Which of 12 crystals of four elements reaches a bulk modulus of 178.4 GPa, within 6.0 GPa? MACE-MPA-0+D3(BJ) calculations in MACE test one candidate at a time.

Earlier calculations already provide the volumes per atom of the candidates, shown here:

```
candidate	structure	volume per atom (Å³)
Al4SbAsP2	R3m	22.5
ScAl2InN4	Pm	12.4
ScAlInN3	P3m1	10.7
GaIn3Cd2O8	R-3m	13.5
Al4In2WO12	P1	10.4
BiSbTeSe2	C2/m	29.1
GaIn3As3P	Amm2	26.6
ScAl2InSe6	Cm	23.7
AlGa2In9Se12	P31m	28.9
HfGeN2O	Cm	15.4
KNaTa2O6	R3	14.2
ScAlIn2O6	R3	11.5
```

Among crystals of four elements, those whose volume per atom is larger have mostly shown a lower bulk modulus in earlier results. The search uses this as a guide. Starting with Al4SbAsP2, the calculated bulk modulus is 86.5 GPa. To go up, the next choice is ScAlIn2O6, whose volume per atom of 11.5 Å³ is smaller. It gives 176.2 GPa. That matches the target of 178.4 GPa, so this is the crystal sought, found after two runs.